A Young's modulus of 109.1 GPa, to within 4.0 GPa, is wanted from among 12 crystals that contain phosphorus. The Young's modulus is worked out in CP2K with LDA, one crystal at a time.

From earlier calculations, the candidates have the following values of formation energy.

| candidate | structure | formation energy (eV/atom) |
|---|---|---|
| Al2AsP | Pmn2_1 | -0.565 |
| In3AsP2 | Imm2 | -0.215 |
| BPO4 | I-4 | -2.574 |
| Al2PN | P-4m2 | -0.962 |
| Sn3P4 | P6_3/m | 0.295 |
| YP | rock salt | -1.751 |
| Al2TlP3 | I-4m2 | -0.335 |
| Cd2Sn2AsP3 | C2 | -0.074 |
| ZrTiCo2P2 | P-4m2 | -1.086 |
| Al2BAs2P | I-4m2 | -0.229 |
| Ga2AsP | R3m | -0.369 |
| Ga7AsP6 | R3m | -0.409 |

For crystals that contain phosphorus, earlier results link a higher formation energy with a lower Young's modulus in most cases. That trend steers the choice of candidate. The first candidate is ZrTiCo2P2, with a Young's modulus of 267.3 GPa. Since the value is too high, Sn3P4 is chosen for its higher formation energy of 0.295 eV/atom. Its result is 39.7 GPa. A straight line through the last two results puts the target at a formation energy of about -0.126 eV/atom. Of those left, Cd2Sn2AsP3 comes nearest (-0.074 eV/atom) and gives 82.3 GPa. Joining the last two points with a straight line gives a formation energy near -0.306 eV/atom. Al2TlP3, with -0.335 eV/atom, is nearest among the rest and gives 103.4 GPa. Linear estimate from the last two results: a formation energy of about -0.406 eV/atom. The closest remaining candidate is Ga7AsP6, at -0.409 eV/atom. It gives 136.0 GPa. Too high. The next candidate should have a higher formation energy, so Ga2AsP (-0.369 eV/atom) is tried. It gives 126.3 GPa. The search stops here without a result. The target was 109.1 GPa. Going by the rule and the values gathered, the formation energy should lie between -0.369 eV/atom and -0.335 eV/atom, yet no candidate still to be tried falls within those bounds. Al2TlP3 came closest, at 103.4 GPa.